**Searching crystals that contain lithium for a chosen elastic constant C33**

This search runs through 15 crystals that contain lithium, one SevenNet-0 calculation in SevenNet at a time, until an elastic constant C33 of 247 GPa, within 8 GPa, turns up.

Earlier calculations already give the formation energy of each candidate, listed below.

| candidate | structure | formation energy (eV/atom) |
|---|---|---|
| LiPd2AsO4 | P4/nmm | -0.9912 |
| NaLiI6O16 | P-4 | -0.6425 |
| LiI3O8 | P-4 | -0.6415 |
| LiMn6In3Sb3 | P-6m2 | 0.0193 |
| LiZn5O3F5 | R3m | -1.9648 |
| Li2TaSbO6 | R3 | -2.2184 |
| SrLi2MgP2O8 | P-3 | -2.6663 |
| LiLuRhSb | F-43m | -0.7925 |
| Li3LaSeC | P3m1 | -0.5456 |
| KLiTa2O6 | R3 | -2.6741 |
| LiSbSe2 | R-3m | -0.6424 |
| LiSnO3 | P4mm | -1.3168 |
| LiBiO2 | R-3m | -1.3557 |
| Li3AsO4 | I4/mmm | -1.7217 |
| Li2TaNbO6 | R-3 | -2.6102 |

Earlier results for crystals that contain lithium show that those with a higher formation energy mostly have a lower elastic constant C33. This trend guides the choice of candidates.

1. The first candidate is LiMn6In3Sb3, and its elastic constant C33 comes out at 140 GPa.
2. That is too low, so we pick a crystal with a lower formation energy: LiSnO3, with -1.3168 eV/atom. It gives 206 GPa.
3. A straight line through the last two results puts the target at a formation energy of about -2.1468 eV/atom. Of the remaining candidates, Li2TaSbO6 comes nearest with -2.2184 eV/atom, and it gives 253 GPa.

The result meets the target of 247 GPa, so this crystal is the answer.